Among 11 crystals of space group P3m1, one is sought whose maximum zone-centre phonon frequency without LO shift equals 321.63 cm⁻¹ within 6.00 cm⁻¹. Each candidate is calculated in turn with PBE+D3(BJ) in SIESTA. The table below lists the bulk modulus of each candidate, taken from earlier calculations.

| candidate | bulk modulus (GPa) |
|---|---|
| CdHgTeSe | 46.16 |
| MgHg3Te2S2 | 49.29 |
| ZnCdHgS3 | 62.24 |
| ZnHgS2 | 64.17 |
| MgSnN2 | 111.70 |
| ZnCdHgSe3 | 52.63 |
| MgZn3Te2S2 | 54.15 |
| Mg2AsCl | 50.63 |
| Al2SbAs | 61.63 |
| AlGa3In2Sb6 | 46.91 |
| Ga2InSbAs2 | 52.66 |

For crystals of space group P3m1, earlier results show a general trend: where the bulk modulus is higher, the maximum zone-centre phonon frequency without LO shift is mostly higher. This trend guides the choice.

The search begins with Mg2AsCl, and the calculation gives 355.67 cm⁻¹. Because the last result is too high, the search moves to a crystal with a lower bulk modulus, namely CdHgTeSe (46.16 GPa). The result is 170.23 cm⁻¹. From the last two results, a linear estimate puts the target at a bulk modulus of about 49.81 GPa. The best match among the remaining candidates is MgHg3Te2S2, with 49.29 GPa. It gives 344.57 cm⁻¹. The result lies above the target, so the search turns to AlGa3In2Sb6, whose bulk modulus of 46.91 GPa is lower. Its calculated value is 321.83 cm⁻¹. That result is within the tolerance, so this is the crystal that was sought.